Screening crystals that contain arsenic for a given effective electron mass

An effective electron mass of 0.13 mₑ, within 0.03 mₑ, is the target. The 12 candidates are crystals that contain arsenic, and each is calculated individually with PW91 in GPAW. Structural relaxation preceded these calculations and was done with PBEsol.

The candidates are listed below together with their band gap. Each value is taken from earlier calculations.

| candidate | structure | band gap (eV) |
|---|---|---|
| Al2In4As5P | Cm | 0.425 |
| Ga3AsP2 | P3m1 | 1.264 |
| AlGa2As2P | I-4m2 | 1.350 |
| Al4Ga2Sb3As3 | Pm | 0.452 |
| Al2GaInSbAs3 | Amm2 | 0.494 |
| Al4Ga2Sb3As2P | Pm | 0.378 |
| AlGaInAs3 | Imm2 | 0.501 |
| Ca4SbAsSe | P3m1 | 1.175 |
| Al4Ga2Sb3AsP2 | Pm | 0.400 |
| Al2SbAs | C222 | 1.151 |
| Sc2AsPO8 | I-4m2 | 4.010 |
| Al4Ga4As5P3 | Pm | 1.104 |

The choice of candidates rests on earlier results for crystals that contain arsenic. In these, the effective electron mass is mostly larger where the band gap is larger.

The first calculation is for Al2In4As5P. It yields an effective electron mass of 0.04 mₑ. Since the result is too low, AlGaInAs3 is chosen next for its larger band gap of 0.501 eV. It yields 0.04 mₑ. Being below the target, this calls for a candidate with a larger band gap. Al4Ga4As5P3, at 1.104 eV, gives 0.15 mₑ. This crystal is therefore the one that was sought.